# Searching films that contain aluminium for a chosen electron affinity

Using HSE06 in VASP 6.6.1, we search 11 films that contain aluminium for one with an electron affinity of 1.53 eV, allowing a deviation of 0.08 eV. Candidates are calculated one at a time. The structures used here come from an earlier relaxation with PBE, not with the method of the present calculations. The band gap of each candidate is known from earlier calculations and is listed below.

| candidate | crystal structure | film | band gap (eV) |
|---|---|---|---|
| AlInP2(11-20) | R3m | 6.1 Å | 1.3 |
| Al4TeSeC2(11-20) | – | 7 Å, Se at the surface | 1.7 |
| Al3As2P(11-20) | P3m1 | 8.0 Å | 1.9 |
| Al4C3(11-20) | R-3m | 6.7 Å | 2.2 |
| AlInBiSb(11-20) | R3m | 9.2 Å | 1.1 |
| YAl3N4(11-20) | P3m1 | 4.9 Å | 2.6 |
| AlHO2(110) | Pnma | 4.1 Å | 5.6 |
| CaLaAlO4(100) | I4mm | 9.3 Å | 3.8 |
| AlAs(11-20) | wurtzite | 6.1 Å | 1.7 |
| AlGaPN(11-20) | P3m1 | 7.1 Å | 1.9 |
| InAlN2(11-20) | P3m1 | 8.3 Å | 2.0 |

Earlier results for films that contain aluminium show that those with a larger band gap mostly have a smaller electron affinity. We use this to guide the choice of the next candidate.

For AlInBiSb(11-20), the first candidate, the calculated electron affinity is 3.66 eV. Too high. The next choice is CaLaAlO4(100), with a larger band gap of 3.8 eV, and it yields 1.56 eV. This crystal is the one we were looking for, so the search ends after two runs.